The target is a Drude plasma energy of 5.798 eV, within 0.200 eV, among 8 crystals of the CsCl type. Each candidate is calculated separately with WC in FLEUR MaX-R8.1. All structures had first been relaxed, using PBEsol.

Known values of Fermi velocity from earlier calculations:

```
candidate	mean Fermi velocity (×10⁵ m/s)
ZnAu	15.24
LaMg	3.74
TiRu	7.36
CdAg	14.61
MgAg	12.86
BaCd	6.33
YCu	5.84
YAu	6.04
```

Earlier results for crystals of the CsCl type show that those with a higher Fermi velocity mostly have a higher Drude plasma energy. This guides the choice.

The search starts with BaCd: 4.674 eV.

Too low. Moving to a higher Fermi velocity, the next candidate is TiRu (7.36 ×10⁵ m/s), which yields 4.986 eV.

The value is too low, so MgAg is tried next for its higher Fermi velocity of 12.86 ×10⁵ m/s. It gives 8.504 eV.

For a target of 5.798 eV, the search rule and the results so far narrow the Fermi velocity to between 7.36 ×10⁵ m/s and 12.86 ×10⁵ m/s. No untried candidate lies in this interval, so the search stops here. The closest result remains 4.986 eV, for TiRu.